**Selecting by density of states near the Fermi level among crystals that contain chromium**

The task is to identify, from 11 crystals that contain chromium, a crystal whose density of states near the Fermi level equals 1.177 states/eV per atom within 0.040 states/eV per atom. I proceed candidate by candidate, calculating the density of states near the Fermi level with PW91 in VASP. The atomic positions and cell shapes are those obtained by an earlier relaxation with PBEsol. For each candidate the mean atomic mass is already known. It is listed in the following table.

<table>
<tr><th>candidate</th><th>structure</th><th>mean atomic mass (u)</th></tr>
<tr><td>CrNi3</td><td>Fm-3m</td><td>57.02</td></tr>
<tr><td>VCr3B3C</td><td>Amm2</td><td>31.42</td></tr>
<tr><td>CrNi3</td><td>R-3m</td><td>57.02</td></tr>
<tr><td>CrNi3</td><td>I4/mmm</td><td>57.02</td></tr>
<tr><td>CrRhS2O2</td><td>Cmmm</td><td>41.84</td></tr>
<tr><td>K4CrCuS4</td><td>I222</td><td>40.02</td></tr>
<tr><td>CrNi3</td><td>P-6m2</td><td>57.02</td></tr>
<tr><td>CrC</td><td>WC type</td><td>32.00</td></tr>
<tr><td>Cr2N</td><td>P-31m</td><td>39.33</td></tr>
<tr><td>Cr2GaC</td><td>P6_3/mmc</td><td>46.43</td></tr>
<tr><td>Cr2AsP</td><td>Pmn2_1</td><td>52.47</td></tr>
</table>

To choose among the candidates, I rely on a trend seen in earlier results for crystals that contain chromium: where the mean atomic mass is higher, the density of states near the Fermi level is mostly higher as well.

For CrC, the first candidate, I obtain 0.325 states/eV per atom.

Since the value falls short of the target, the next candidate should have a higher mean atomic mass. I chose Cr2AsP (52.47 u) and obtained 0.922 states/eV per atom.

Too low. The next choice is therefore CrNi3 (Fm-3m), with a higher mean atomic mass of 57.02 u. Its result is 1.171 states/eV per atom.

The search is over: this is the crystal that meets the target of 1.177 states/eV per atom.